Our question is simple to state: what share of Sn replaced by Si brings the mean nearest-neighbour distance of Li2SnF6 (P321) to 1.991 Å, to within 0.010 Å? Calculations with SevenNet-l3i5+D3(BJ) in SevenNet will tell us. Runs are available at 0, 33.3, 66.7 and 100 % and at no other settings.

A first calculation at 66.7 % yields 1.840 Å. That is too low. With one run we cannot yet tell which way to go, so we try 33.3 % next and get 1.907 Å. Since the last step helped but fell short, the next run is at 0 %, further along. It gives 1.988 Å. This is within the tolerance of the target, so the search ends here after three runs.

For reference, here are all the runs from this section, in the order they were carried out.

| share replaced (%) | mean nearest-neighbour distance (Å) |
|---|---|
| 66.7 | 1.840 |
| 33.3 | 1.907 |
| 0 | 1.988 |